At which strain along [001] under uniaxial stress does the uniaxial stress of In2Co (Fddd) reach 1.0 GPa, within 0.2 GPa? We answer this with MACE-MPA-0 calculations in MACE 0.3.16. Runs are possible only at -1.5, -0.75, +0.75 and +1.5 %.

A first calculation at -1.5 % yields -2.2 GPa. The last result is too low, and more stretching needs more tensile stress. The next setting is -0.75 %. It yields -1.1 GPa.

A straight line through the last two runs reaches the target at about +0.68 %. The nearest available setting is +0.75 %. It gives 1.0 GPa. This is within the tolerance, so the search ends.